Selecting among point defects in crystals that contain iron by their change in volume per atom

The question here is which of 11 point defects in crystals that contain iron has a change in volume per atom of 0.76 % to within 0.09 %. We calculate the change in volume per atom candidate by candidate with PET-OMAD-S, using UPET. For reference, the table below lists the distance to the site's neighbours of each candidate, taken from earlier calculations.

\begin{tabular}{lrrr}
\hline
candidate & crystal structure & defect & mean distance to neighbours (Å) \\
\hline
CaFe2As2 & I4/mmm & 25\% Ru & 2.37 \\
Zr2V3Fe & R-3m & 12.5\% Sc & 3.00 \\
FeTe2 & Pnnm & 25\% Co & 2.56 \\
ZrFePdSi2 & I-4m2 & Mo-doped, cell of 25 atoms & 3.00 \\
Fe & Cmcm & 12.5\% Co, +1.5\% biaxial strain in the (10-10) plane & 2.43 \\
Nb4FeSi & P4/mcc & Ga-doped, cell of 24 atoms & 2.67 \\
HfFe2MoSb2 & R3m & Zr-doped, cell of 24 atoms & 2.83 \\
Sc6FeSb2 & P-62m & Sn-doped, cell of 27 atoms & 3.01 \\
BaAl9Fe2 & P6/mmm & 25\% Cu & 2.52 \\
LiFeP & P4/nmm & 25\% Cu & 2.66 \\
BaFe2AsP & I4mm & Sr-doped, cell of 25 atoms & 3.58 \\
\hline
\end{tabular}

For point defects in crystals that contain iron, earlier results indicate that the change in volume per atom is mostly smaller where the distance to the site's neighbours is larger. We rely on this when choosing candidates.

First in line is Mo-doped ZrFePdSi2. Its change in volume per atom is −1.59 %. The result falls short of the target, which points to a smaller distance to the site's neighbours. We therefore take FeTe2 with 25% Co (2.56 Å) and obtain 0.41 %. A straight line through the last two results puts the target at a distance to the site's neighbours of about 2.48 Å. Of the candidates left, BaAl9Fe2 with 25% Cu comes nearest, with 2.52 Å, and it gives 0.72 %. This is within the tolerance of the target value, so this crystal is the one we were looking for, found after three runs.